# Adjusting biaxial strain in the (111) plane to reach a chosen maximum zone-centre phonon frequency without LO shift in ZnSe (zinc blende)

Aim: find the biaxial strain in the (111) plane at which the maximum zone-centre phonon frequency without LO shift of ZnSe (zinc blende) reaches 206.42 cm⁻¹, within 0.70 cm⁻¹. Calculations with PBE in VASP 6.6.1 answer this. The choice of setting is limited to -2, -1, 0, +1 and +2 %.

At 0 %, the first run gives 194.28 cm⁻¹.

The result lies below the target. A second run at -1 % is needed to find the direction. It gives 200.49 cm⁻¹.

The last two runs define a straight line. It meets the target near -2.0 %. The closest setting is -2 %, which gives 206.39 cm⁻¹.

The run at -2 % gives 206.39 cm⁻¹. This meets the target of 206.42 cm⁻¹. Total: three runs.